# Si3Ge3N8 (P-6): finding the biaxial strain in the (0001) plane that gives the wanted mean nearest-neighbour distance

Goal: a mean nearest-neighbour distance of 1.7962 Å for Si3Ge3N8 (P-6), within 0.0020 Å, by adjusting the biaxial strain in the (0001) plane. Calculations: PET-OMat-S, UPET 0.3.1. I have 0, +1.2, +2.4 and +3.6 % to choose from when setting up runs, and nothing in between.

First run: 0 %, result 1.7748 Å. The result so far is too low. Since stretching a crystal usually moves its atoms apart, I moved to +1.2 %, which gives 1.7852 Å.

The linear estimate from the last two points is about +2.5 %. I ran the closest available setting, +2.4 %, and got 1.7963 Å. The target of 1.7962 Å is met within the tolerance, and the search stops.